In this example we had 14 crystals of four elements and wanted to find one with a band gap of 1.404 eV, within 0.100 eV. We calculated the band gap with HSE06@PBE in GPAW, one candidate at a time. Before these calculations, the crystal structures had been relaxed with PBE+D3(BJ).

The table below lists the mean atomic mass of each candidate, which was already known before the search.

```
candidate	structure	mean atomic mass (u)
Sb8Te3Se2S7	Pm	87.0
Ga5In3TeSe7	Cm	85.8
LiGaNCl	R3m	31.5
LuAgPF	R3m	83.2
BiSbTeS2	R3m	104.5
Bi3SbTe3S3	Pm	122.8
AlB3P2N2	Cm	18.7
ZrHf4Se8S2	P-3m1	100.1
Ga4TeSe2S	P2/m	74.6
BiAsS2I2	Pmc2_1	100.3
YAgH4O4	P2/m	26.5
Mo2TeSeS2	Pm	77.1
SiSnPb2Cl12	C2	61.7
ZrHfSn2S8	P3m1	63.6
```

Our choice was guided by earlier results for crystals of four elements. In those, a higher mean atomic mass had mostly come with a smaller band gap.

1. As the first candidate we took AlB3P2N2. The result was 2.552 eV.
2. The last value was too high, so we looked for a higher mean atomic mass. With 63.6 u, ZrHfSn2S8 fit, and it gave 1.914 eV.
3. From a linear estimate through the last two points, the target lay near a mean atomic mass of 99.5 u. The nearest candidate left was ZrHf4Se8S2, with 100.1 u. Its result was 1.015 eV.
4. The last two results defined a straight line, which met the target at a mean atomic mass of about 84.3 u. We chose LuAgPF (83.2 u) as the closest match and obtained 1.184 eV.
5. Since the value was too low, the next candidate needed a lower mean atomic mass. We took Mo2TeSeS2 (77.1 u), which gave 1.012 eV.
6. Against the rule of thumb, Mo2TeSeS2 took us further from the target. This showed that the mean atomic mass alone did not decide the result, and the search went on. Since the value was too low, the next candidate needed a lower mean atomic mass. We took Ga4TeSe2S (74.6 u), which gave 1.430 eV.

That was close enough, and we had found the crystal we were after.